# Target minimum direct gap for ZrSi2GeO8 (I-4): search over biaxial strain in the (001) plane

The question for ZrSi2GeO8 (I-4) is which biaxial strain in the (001) plane gives a minimum direct gap of 2.56 eV within 0.02 eV. Runs with AM05 in Quantum ESPRESSO 7.5 settle it. Structures used here come from earlier relaxations with PBEsol. Only the settings -0.75, 0, +0.75 and +1.5 % can be computed, and the search is restricted to them.

A first run at 0 % yields 2.40 eV. Too low, but a single run does not tell us the direction. At +1.5 % the result is 2.10 eV. From the last two runs, a linear estimate gives -0.80 %. At -0.75 %, the closest available setting, the result is 2.55 eV. With this, the target is met and the search is complete.